Calculations with r2SCAN in GPAW are used to find the pressure at which the band gap of Rb2Se (antifluorite) is 2.512 eV, within 0.020 eV. The set of settings at which runs are possible is limited to 0, 1, 2 and 4 GPa.

At 0 GPa, the first calculation yields 2.210 eV. The search began at an extreme of the available settings. The value obtained there was too low, which leaves only settings on one side. Of these, 2 GPa is taken next and gives 2.391 eV. A straight line through the last two runs reaches the target at about 3.3 GPa. The nearest available setting, 4 GPa, gives 2.516 eV. This value meets the target of 2.512 eV within the tolerance, and no further run is needed.